Target: a band gap of 7.17 eV, within 0.20 eV, among 12 crystals that contain chlorine. Candidates are computed one by one using HSE06@PBE in GPAW. Structures were relaxed beforehand with PBE+D3(BJ).

Listed below is the mean atomic mass of each candidate, already known:

\begin{tabular}{lrr}
\hline
candidate & structure & mean atomic mass (u) \\
\hline
BaCl2 & CdI2 type & 69.41 \\
CdHgCl4 & P-4m2 & 75.80 \\
BeCl2 & CdI2 type & 26.64 \\
BiTeCl & P6\_3mc & 124.01 \\
TaAsCl8 & P2 & 53.95 \\
Mg2BrCl3 & Cm & 39.14 \\
AlClO & Pmmn & 26.14 \\
As4Se2S2Br3Cl & Pm & 66.41 \\
LiAuICl & Pmm2 & 91.56 \\
SiGe2Pb3Cl18 & R32 & 59.71 \\
Ca2CdSnCl8 & P4mm & 49.57 \\
LiAlNCl & R3m & 20.84 \\
\hline
\end{tabular}

Earlier results show that, for crystals that contain chlorine, the band gap is mostly smaller when the mean atomic mass is higher. This guides which candidate comes next. Starting with Mg2BrCl3, the band gap comes out as 6.17 eV. Since the value is too low, we pick AlClO with its lower mean atomic mass (26.14 u) and obtain 7.27 eV. That is within tolerance. This crystal is the one looked for, and the search ends.